### Band gap of W2TeSe3 (P3m1) as a function of biaxial strain in the (0001) plane

For W2TeSe3 (P3m1), the band gap depends on the biaxial strain in the (0001) plane. This search finds the biaxial strain in the (0001) plane that gives a band gap of 1.18 eV, within 0.02 eV. The calculations are done with G0W0@PBEsol in VASP. Structure relaxation was done in a separate step with r2SCAN+rVV10. Runs are possible only at the following settings: -3, -1.5, 0, +1.5 and +3 %.

The search starts at +3 %. The result is 0.75 eV. With +1.5 %, the second run gives 1.01 eV. It is chosen because the first run, made at the end of the range, gave a value that is too low. Only one side of the range was left to search. The last two results define a straight line. This line meets the target at about +0.5 %. The next run uses the nearest setting, 0 %, and gives 1.19 eV. The target of 1.18 eV is reached within the tolerance. The search stops after three runs.